Which share of Pd replaced by Ni brings the lattice parameter a of FePd (R-3m) to 2.659 Å, give or take 0.002 Å? Runs with EAM in LAMMPS 22 Jul 2025 settle it. The available runs cover 0, 6.25, 12.5 and 25 % and nothing in between.

A first run at 12.5 % returns 2.652 Å. The result lies below the target, and one run cannot tell whether to raise or lower the setting. A second run at 0 % probes this and gives 2.668 Å.

A linear estimate based on the last two runs lands at about 7.0 %, so the next run uses 6.25 %, the nearest available setting. It gives 2.660 Å. The value meets the target of 2.659 Å within the tolerance. The search is complete after three runs.